This page records a search among 12 crystals that contain iodine for a minimum direct gap of 5.69 eV (tolerance 0.20 eV). Calculations were done one by one with HSE03 in VASP. Before these calculations, the structures had been relaxed with PBEsol.

Known mean atomic mass of the candidates:

```
candidate	structure	mean atomic mass (u)
LiI	wurtzite	66.9
InI3O9	P6_3	49.2
Cs2SnI6	Fm-3m	127.3
CsRbSnI6	F-43m	122.1
ScI3O9	P6_3	43.8
AlI3O9	P6_3	42.4
Na6ICl5	Cmmm	36.8
Tl3IBr2	P-6m2	150.0
CuI	zinc blende	95.2
Tl4PbI6	Pbam	162.4
CsCu2I3	Cmcm	106.8
K4PbI6	Pbam	102.3
```

Among crystals that contain iodine, a higher mean atomic mass has mostly gone with a smaller minimum direct gap in earlier results, so I let that guide which candidate to try.

The first candidate is CsRbSnI6, and its minimum direct gap comes out as 0.49 eV.

That is too low, so next is a crystal with a lower mean atomic mass: AlI3O9, with 42.4 u. It gives 4.37 eV.

Below the target, so I went to a lower mean atomic mass. Na6ICl5 (36.8 u) gives 5.57 eV.

This crystal is the match, and the search is finished after three runs.